Among 14 crystals of space group Cm, we looked for a crystal with an effective electron mass of 0.41 mₑ, within 0.02 mₑ. Each candidate was calculated separately with SCAN in VASP. The geometries came from an earlier relaxation with PBEsol.

For each candidate, the minimum direct gap was available from previous calculations. These values are listed here.

```
candidate    minimum direct gap (eV)
Ta2NbPO10                        2.8
ScAl2In3N6                       1.7
AlGa3In2N6                       1.3
Sn4Se3S5                         0.7
YAlO3                            4.3
ScGa2In3N6                       1.1
ScIn3B2N6                        0.7
AlGaS3                           1.7
Al2GaIn2Sb5                      0.5
AlGaO3                           4.0
AlGaSe3                          1.3
LuAlGa2O6                        3.8
ScAlGa2O6                        4.2
AlInO3                           2.7
```

The choice of the next candidate followed earlier results for crystals of space group Cm, in which a larger minimum direct gap was mostly accompanied by a larger effective electron mass. The first candidate was AlInO3, whose effective electron mass came out at 0.29 mₑ. The value fell short of the target, so the search turned to a crystal with a larger minimum direct gap, LuAlGa2O6 at 3.8 eV. The result was 0.35 mₑ. The result was below the target, and we moved to a larger minimum direct gap with ScAlGa2O6 (4.2 eV), which gave 0.36 mₑ. With the result too low, we chose YAlO3, whose minimum direct gap of 4.3 eV was larger. Its calculation gave 0.42 mₑ. This crystal met the requirement, and no further candidates were checked.